Objective: an elastic constant C33 of 222.5 GPa ± 10.0 GPa among 13 crystals that contain aluminium. Method: PBE in VASP, one candidate per run. Earlier calculations give the following values of volume per atom for the candidates.

```
candidate     structure  volume per atom (Å³)
GaAlAs2           P-4m2                 23.67
TiAl5CoW         P4/mmm                 14.72
AlGaIn2P4         P-42m                 23.48
SrHfAl2O6        P4/mmm                 10.22
Al4GaSbAs4          R3m                 24.88
TiAlIr2          P4/mmm                 14.53
AlInAs2            P3m1                 26.41
YScAl2O6          P-3m1                 11.30
InAlSb2             R3m                 33.22
ZnAlInS4            R3m                 20.94
Al2Ga3InP3N3       P31m                 16.31
AlCoCu             I4mm                 11.98
Al2CoPt          P4/mmm                 13.23
```

Earlier results for crystals that contain aluminium show that those with a larger volume per atom mostly have a lower elastic constant C33. This guides the choice of candidates. The first candidate is Al4GaSbAs4. Its elastic constant C33 comes out as 125.8 GPa. The value falls short of the target. Next is TiAl5CoW, which has a smaller volume per atom (14.72 Å³). Result: 233.4 GPa. Fitting a straight line to the last two results gives a volume per atom near 15.75 Å³. Al2Ga3InP3N3, with 16.31 Å³, is closest among those left and returns 217.5 GPa. This crystal meets the target, and no further candidates need to be checked.